## Which of the crystals that contain lead has the wanted transverse speed of sound

The target is a transverse speed of sound of 3.04 km/s, within 0.05 km/s. There are 11 crystals that contain lead to choose from. Each is calculated in turn with PET-OMAD-S in UPET.

For each candidate, earlier calculations provide the mean nearest-neighbour distance. These values are given in the table.

```
candidate           mean nearest-neighbour distance (Å)
GePb4C3 (Amm2)                                   2.3494
PbCl2 (Pnma)                                     2.8531
AlPb3 (Cu3Au type)                               3.3921
SiGe5Pb4 (Imm2)                                  2.6084
SiGe2Pb (Cm)                                     2.5064
GePbC2 (P-4m2)                                   2.0748
MgPb2Se3 (P-3m1)                                 2.8981
Sc3PbSe4 (Pm-3m)                                 2.8027
MgPb3Se4 (Pm-3m)                                 2.9929
Si5GeSnPb (Cm)                                   2.4500
Sr2Hf2Pb2As (Cc)                                 2.8685
```

Earlier results for crystals that contain lead show a trend. Those with a larger mean nearest-neighbour distance mostly have a lower transverse speed of sound. We use this to guide the choice. MgPb3Se4 is the first candidate. It gives 1.85 km/s. Too low. A crystal with a smaller mean nearest-neighbour distance is next. GePb4C3 has 2.3494 Å and gives 1.82 km/s. GePb4C3 does not follow the rule of thumb. Its result lies further from the target, which shows that the mean nearest-neighbour distance is not all that counts. The search continues. Since the value is too low, we move to a smaller mean nearest-neighbour distance. The candidate is GePbC2 (2.0748 Å), which gives 3.04 km/s. GePbC2 gives 3.04 km/s and meets the target. The search took three runs.